Finding the biaxial strain in the (0001) plane that gives TiTaWC3 (P3m1) a chosen mean nearest-neighbour distance

The task is to find the biaxial strain in the (0001) plane at which TiTaWC3 (P3m1) has a mean nearest-neighbour distance of 2.173 Å, within 0.001 Å, using PET-MAD-S 1.6 in UPET 0.3.1. The choice is limited to -1.5, -1, -0.5 and 0 %, since runs are possible only there.

The first run, at 0 %, gives 2.183 Å. So far the result is too high, and stretching a crystal usually moves its atoms apart. The search therefore continues with −1 %, giving 2.176 Å. By a straight line through the last two points the target lies at about −1.43 %. The run at −1.5 %, nearest to it, gives 2.173 Å. This meets the target of 2.173 Å within the tolerance after three runs.